For ZrO2 (P2_1/c), the share of Zr replaced by W is sought at which the lattice parameter a comes to 5.12 Å (within 0.02 Å). The runs use PBE in the unnamed code. Only the settings 0, 25, 50, 75 and 100 % are available for runs.

The first run, at 0 %, gives 5.19 Å. An extreme setting was tried first, and its value is too high. The search therefore moves to the remaining side, starting with 25 %, which yields 5.13 Å. The target 5.12 Å is met within the tolerance, and the search ends.